Among 15 crystals of three elements, the search looks for one with a maximum zone-centre phonon frequency without LO shift of 490.66 cm⁻¹, within 20.00 cm⁻¹. Each candidate is calculated separately with PET-OMAD-S in UPET. Values of the volume per atom, known from earlier calculations, are available for every candidate:

| candidate | structure | volume per atom (Å³) |
|---|---|---|
| Ag3PS4 | I-42m | 20.825 |
| Ga3AlAs4 | R3m | 22.771 |
| LiMgN | Pnma | 10.381 |
| ZrSn3S8 | R-3m | 22.975 |
| Zn2TeS | R3m | 23.485 |
| CaSc2Si2 | P4mm | 28.903 |
| HfVB2 | Pmn2_1 | 10.767 |
| TaNb2C3 | Immm | 11.006 |
| Ta2Pb3O8 | C2 | 14.981 |
| BaNaP | P-62m | 27.682 |
| CaZn3S4 | P3m1 | 21.497 |
| CoAgO2 | P6_3/mmc | 10.685 |
| Hf3Sb2S3 | P-62m | 22.200 |
| Na6BiP | P-6m2 | 26.908 |
| Pb2SeS | Pmm2 | 27.123 |

In crystals of three elements, the maximum zone-centre phonon frequency without LO shift is mostly lower when the volume per atom is larger, as earlier results show. The search uses this trend to pick candidates.

The first run, for CaZn3S4, yields a maximum zone-centre phonon frequency without LO shift of 375.95 cm⁻¹.

Since the value is below the target, a crystal with a smaller volume per atom is chosen next. This is Ta2Pb3O8, at 14.981 Å³, and it gives 818.52 cm⁻¹.

The linear estimate from the last two results is a volume per atom of about 19.808 Å³. The closest remaining candidate is Ag3PS4, with 20.825 Å³. It gives 477.53 cm⁻¹.

The value meets the target 490.66 cm⁻¹ within the tolerance, so this crystal is the result of the search.